Using LDA in GPAW, the minimum direct gap was computed candidate by candidate to find, among 11 crystals that contain molybdenum, one at 0.81 eV within 0.03 eV. Structural relaxation had been performed beforehand with rev-vdW-DF2.

For all candidates, the mean atomic mass was available beforehand and is listed below.

```json
[
  {"candidate": "WMo2Te6 (P3m1)", "mean atomic mass (u)": 126.8},
  {"candidate": "Mo2Te3S (P3m1)", "mean atomic mass (u)": 101.1},
  {"candidate": "WMo2Se6 (P3m1)", "mean atomic mass (u)": 94.4},
  {"candidate": "WMoTe2SeS (P3m1)", "mean atomic mass (u)": 107.7},
  {"candidate": "WMo2S6 (P3m1)", "mean atomic mass (u)": 63.1},
  {"candidate": "WMo3Te4Se4 (Pm)", "mean atomic mass (u)": 108.2},
  {"candidate": "W3MoSe3S5 (Pm)", "mean atomic mass (u)": 87.1},
  {"candidate": "WMo3Te6Se2 (P3m1)", "mean atomic mass (u)": 116.3},
  {"candidate": "Mo2Te3Se (P3m1)", "mean atomic mass (u)": 108.9},
  {"candidate": "WMo2O6 (P3m1)", "mean atomic mass (u)": 52.4},
  {"candidate": "WMoO6 (Pmn2_1)", "mean atomic mass (u)": 47.0}
]
```

Earlier results for crystals that contain molybdenum showed that those with a higher mean atomic mass mostly had a smaller minimum direct gap. This trend guided the choice of candidates.

1. First, 1.24 eV was obtained for WMo2O6.
2. The result exceeded the target, so a candidate with a higher mean atomic mass was calculated next. For W3MoSe3S5, with 87.1 u, the result was 1.28 eV.
3. The result for W3MoSe3S5 moved away from the target, contrary to the rule of thumb, so the mean atomic mass did not determine the outcome alone. The search continued. As the result was too high, WMo3Te6Se2 followed, with a higher mean atomic mass of 116.3 u. It gave 0.73 eV.
4. A linear estimate based on the last two results gave a mean atomic mass of about 112.1 u. The candidate Mo2Te3Se, with 108.9 u, was closest and resulted in 0.84 eV.

This crystal was therefore identified as the one sought, and the search ended after four runs.